Finding the strain along [1-100] under uniaxial stress that gives NiCu (R-3m) a chosen density

The aim here is to find the strain along [1-100] under uniaxial stress at which the density of NiCu (R-3m) reaches 9.872 g/cm³, to within 0.004 g/cm³. This was done with calculations using LDA in Quantum ESPRESSO. Only a fixed set of settings was available for the calculations, namely -2.4, -1.6, -0.8 and 0 %, so the answer has to be one of these.

I started at −1.6 %, which gives 9.848 g/cm³. It is known that stretching a crystal usually lowers its density. As the result up to this point was too low, this pointed towards −2.4 %, which gave 9.871 g/cm³. Since this is within the tolerance, the search stopped at this point, having taken two runs.